Target: a band gap of 0.363 eV for Zn3TeSeS (P3m1), within 0.010 eV. The biaxial strain in the (11-20) plane is varied in PBE runs with VASP. Calculations can be done at -3, -1.5, 0 and +3 % and at no other settings.

A first run at +3 % yields 0.000 eV. The opening run took the outermost setting and fell short of the target. This leaves a single direction open. Moving to 0 % gives 0.331 eV. The step helped but was too small, so −1.5 % is tried next and gives 0.357 eV. With this result inside the tolerance, the search is complete.